**Finding a crystal with a set band gap among crystals that contain scandium**

Candidates: 9 crystals that contain scandium. Wanted: a band gap of 3.396 eV, allowing 0.100 eV. Each is calculated in turn with PBEsol in SIESTA.

Previously calculated volume per atom per candidate:

```
candidate  structure  volume per atom (Å³)
ScGa2         P6/mmm                 17.27
ScZnAlO4        Imma                 10.67
ScInBi2O6        R-3                 14.37
Sc3In2N5        Immm                 11.89
ScAl2GaP4         Pm                 21.77
ScZr3S4        Pm-3m                 17.21
YScInN3         Cmmm                 12.91
ScAlCdPt       F-43m                 17.32
Sr2ScTaO6        R-3                 12.98
```

Within crystals that contain scandium, earlier results suggest that a larger volume per atom mostly means a smaller band gap. Candidates picked with that in mind.

The first crystal calculated is ScAl2GaP4, giving 1.431 eV.

Going to a smaller volume per atom because the value is too low: ScZr3S4, volume per atom 17.21 Å³, result 0.000 eV.

The result for ScZr3S4 runs counter to the rule and away from the target, which shows the volume per atom is not all that matters. The search goes on. Since the last result is too low, tried Sc3In2N5 (a smaller volume per atom, 11.89 Å³) and got 0.967 eV.

The value is too low, so the next pick has a smaller volume per atom. ScZnAlO4, with 10.67 Å³, gives 3.463 eV.

Match found: this is the crystal that was looked for. Search closed.